Which pressure gives ScInN2 (R3m) a density of 5.58 g/cm³, within 0.02 g/cm³? We find out by calculation with PBEsol in VASP 6.6.1. Runs are available only at 0, 2.5, 5 and 10 GPa.

At 0 GPa, the first run yields 5.26 g/cm³. So far the value is too low. We know that pressure raises the density. The search therefore moves to 2.5 GPa. The result is 5.35 g/cm³.

A linear estimate from the last two runs points to about 8.9 GPa. The closest setting we can use is 10 GPa. The result there is 5.59 g/cm³. The target is reached at 10 GPa, with 5.59 g/cm³. This took three runs.

The runs above are summarized in the table below. They appear in the order in which they were made.

```
pressure (GPa),density (g/cm³)
0,5.26
2.5,5.35
10,5.59
```